The question was at which biaxial strain in the (001) plane the volume per atom of PtS (P4_2/mmc) would reach 17.67 Å³, within 0.05 Å³, and we answered it with r2SCAN calculations in GPAW 26.7.0. Only the settings -4.5, -3, -1.5 and 0 % are admissible for the calculations.

At 0 %, the starting point, the calculation gave 18.65 Å³. Since stretching a crystal usually gives it more volume, and our value was too high, we went to -3 % next. It came out at 17.98 Å³. We drew a straight line through the last two points, which hit the target near -4.4 %. We ran at -4.5 %, the closest setting we had, and got 17.65 Å³. This was close enough to 17.67 Å³, so no further runs were needed.